The aim is to identify, among 16 crystals that contain oxygen, a crystal whose density is 8.8 g/cm³ within 0.2 g/cm³. Candidates are calculated sequentially with WC, using SIESTA 5.4.2.

The following table lists the mean atomic mass, already known, for each candidate.

```json
[
  {"candidate": "Ba2ZnB2O6 (R-3m)", "mean atomic mass (u)": 41.60},
  {"candidate": "Sr3ZrTi2O9 (P-3m1)", "mean atomic mass (u)": 39.59},
  {"candidate": "MgZnO2 (P4/mmm)", "mean atomic mass (u)": 30.42},
  {"candidate": "ZnSiO3 (R-3)", "mean atomic mass (u)": 28.29},
  {"candidate": "Sr2HfSnO6 (I4/m)", "mean atomic mass (u)": 56.84},
  {"candidate": "ScBiO3 (R3c)", "mean atomic mass (u)": 60.39},
  {"candidate": "GaAgO2 (P3m1)", "mean atomic mass (u)": 52.40},
  {"candidate": "Ta3VO10 (Pm)", "mean atomic mass (u)": 53.84},
  {"candidate": "HfTiPb2O6 (P4/mmm)", "mean atomic mass (u)": 73.68},
  {"candidate": "CuAuO2 (R-3m)", "mean atomic mass (u)": 73.13},
  {"candidate": "HfTiSi2O8 (I-4m2)", "mean atomic mass (u)": 34.21},
  {"candidate": "CaTiO3 (Pnma)", "mean atomic mass (u)": 27.19},
  {"candidate": "Zr2HfTiS6O2 (C2)", "mean atomic mass (u)": 52.76},
  {"candidate": "NbO2 (I4_1/amd)", "mean atomic mass (u)": 41.63},
  {"candidate": "K2TaNbO6 (Fm-3m)", "mean atomic mass (u)": 44.80},
  {"candidate": "SnO2 (rutile)", "mean atomic mass (u)": 50.24}
]
```

Among crystals that contain oxygen, a higher mean atomic mass has in earlier results mostly gone with a higher density, and the choice is made accordingly. Starting with SnO2, the calculated density is 6.6 g/cm³. This is below the target, so a crystal with a higher mean atomic mass is taken next: CuAuO2, with a mean atomic mass of 73.13 u. It gives 8.7 g/cm³. The result agrees with the target of 8.8 g/cm³ within the tolerance, and this crystal is therefore the one that was sought.